**Mean nearest-neighbour distance of MgO (P6_3/mmc) as a function of pressure**

The task is to locate the pressure for which the mean nearest-neighbour distance of MgO (P6_3/mmc) equals 1.9395 Å, with a tolerance of 0.0030 Å. All runs use LDA in SIESTA. Calculations are available only at 0, 4, 8, 12 and 16 GPa, so the question can be answered only for these settings.

Starting at 0 GPa, the calculation returns 2.0050 Å. It is known that pressure usually brings the atoms closer together. With the current value too high, the search therefore continues at 4 GPa, where the result is 1.9857 Å. Drawing a straight line through the two most recent results puts the target near 13.6 GPa. The closest setting that can be used, 12 GPa, yields 1.9535 Å. From a straight line through the latest two points, the target is expected at about 15.5 GPa. The next run therefore uses 16 GPa, the closest available setting, and yields 1.9393 Å. The result is close enough to the target value of 1.9395 Å, so the search ends after four runs.